Which of 8 crystals that contain antimony has a density of states near the Fermi level of 0.41 states/eV per atom, within 0.01 states/eV per atom? The density of states near the Fermi level is calculated with r2SCAN+D3(BJ) in GPAW 26.7.0, one candidate at a time. The crystal structures were relaxed beforehand with PBE+D3(BJ), a different method from the one used for these values. Each candidate's mean atomic mass is given below. It does not need to be calculated:

| candidate | structure | mean atomic mass (u) |
|---|---|---|
| In2BiSb | P4mm | 140 |
| CuSbTe2 | P-4m2 | 110 |
| GaCuSb2S5 | P3m1 | 60 |
| GaCuSb2Se5 | P3m1 | 86 |
| AuSbS2 | P4mm | 96 |
| GaCuSb2Te5 | P3m1 | 113 |
| Al2BiSb | P4mm | 96 |
| Tl2BiSb | P4/mmm | 185 |

The choice is guided by earlier results for crystals that contain antimony, where a higher density of states near the Fermi level is mostly found together with a higher mean atomic mass. First, GaCuSb2S5 is calculated, giving 0.17 states/eV per atom. Since the result is too low, we pick a crystal with a higher mean atomic mass, namely Tl2BiSb (185 u), and get 0.40 states/eV per atom. Since the result lies within the tolerance, the search is over and this crystal is the one sought.